Using PBE in the unnamed code, candidates from 12 crystals with the zinc-blende structure are calculated one after another until one has a shortest interatomic distance of 2.842 Å, within 0.040 Å.

Each candidate's mean atomic mass is known beforehand, as listed below.

| candidate | mean atomic mass (u) |
|---|---|
| NaCl | 29.2 |
| AgF | 63.4 |
| TlBr | 142.1 |
| KF | 29.0 |
| KI | 83.0 |
| BiP | 120.0 |
| ZnS | 48.7 |
| HgO | 108.3 |
| PbTe | 167.4 |
| ZnTe | 96.5 |
| InN | 64.4 |
| HgSe | 139.8 |

Earlier results show a pattern for crystals with the zinc-blende structure. Those with a higher mean atomic mass mostly also have a larger shortest interatomic distance, which guides the next pick. ZnS is run first and yields 2.357 Å. That is too low, so a crystal with a higher mean atomic mass is next: HgO, at 108.3 u. It gives 2.292 Å. This runs against the rule of thumb: HgO lands further from the target. Mean atomic mass is not the only factor. To bring the value up, TlBr follows, whose mean atomic mass of 142.1 u is higher. Result: 3.248 Å. A straight line through the last two results puts the target at a mean atomic mass of about 127.7 u. Of those left, BiP comes nearest (120.0 u) and gives 2.815 Å. This is the crystal the search was for, and no further candidate is checked.